We have 11 crystals that contain magnesium and want the one whose bulk modulus is 73.7 GPa, within 4.0 GPa. Each candidate gets its own PET-MAD-S 1.6 calculation in UPET, one after another.

Each candidate's volume per atom is already known from earlier calculations, and the table below lists them:

```
candidate     structure  volume per atom (Å³)
Mg2CdC3N6          C2/m                 11.63
Mg2Zn3SeS4          R3m                 21.46
Mg2Zn2TeSeS2         Pm                 24.20
RbMg2TlF6        P4/mmm                 13.43
Mg2CuAuF6         Fm-3m                 11.82
MgZnTeSe           Pmm2                 27.61
MgReN2         P6_3/mmc                  9.47
Mg2AgAu         Heusler                 17.59
MgO            P6_3/mmc                 11.00
Mg2Hg2TeSe3          Cm                 29.56
Na2Mg2SbAs         Pccm                 24.95
```

We lean on earlier results for crystals that contain magnesium here, which show that those with a larger volume per atom mostly have a lower bulk modulus.

1. We start with Mg2CdC3N6, and its bulk modulus comes out as 96.0 GPa.
2. We're above the target, so we pick RbMg2TlF6, whose volume per atom of 13.43 Å³ is larger. That gives 71.6 GPa.

That settles it: this crystal is the one we were looking for.